Target minimum direct gap in crystals that contain iodine

Goal: find one of 9 crystals that contain iodine with a minimum direct gap of 1.5 eV, within 0.1 eV. Candidates are calculated one by one with LDA in SIESTA 5.4.2. Structure relaxation was done with PBE+D3(BJ) prior to the calculations listed here. Known mean atomic mass of each candidate:

| candidate | structure | mean atomic mass (u) |
|---|---|---|
| HfTiI8 | P2 | 124.2 |
| Ta3SeI7 | P6_3mc | 137.3 |
| LiInPI | R3m | 69.9 |
| SbSI | Pnma | 93.6 |
| BiSeI | Pnma | 138.3 |
| SI2O6 | C2/c | 42.4 |
| Sb4Se3SI4 | Pm | 105.3 |
| CdI2O6 | P2_12_12_1 | 51.4 |
| ZrHfI2N2 | R3m | 91.9 |

The choice follows a trend seen in earlier results for crystals that contain iodine. When the mean atomic mass is higher, the minimum direct gap is mostly smaller. First we calculate Ta3SeI7. The minimum direct gap is 0.6 eV. This falls short. The next candidate, ZrHfI2N2, has a lower mean atomic mass of 91.9 u. Its result is 1.8 eV. A straight line through the last two results puts the target at a mean atomic mass of about 103.2 u. Among those left, Sb4Se3SI4 comes nearest (105.3 u). It gives 1.3 eV. By a straight line through the last two points, the target lies at a mean atomic mass near 99.9 u. We pick SbSI, with 93.6 u. It gives 1.5 eV. The search is complete. This is the crystal it was looking for.